For Cr2O3 (R-3c), we search for the biaxial strain in the (10-10) plane that yields a strain normal to the plane of 1.022 %, allowing a deviation of 0.200 %. Each trial is a calculation with PBEsol in VASP. The settings available for the runs are limited to -2, -1, +1 and +2 %.

A first calculation at +1 % returns -1.129 %. The result up to this point is too low. It is known that a crystal that is stretched in a plane usually gets thinner across it, so the setting has to be shifted accordingly, and with -1 % the calculation gives 1.150 %. This lies within the tolerance of the target, so the search ends here. An interpolation between the runs places the setting for exactly 1.022 % at about -0.89 %.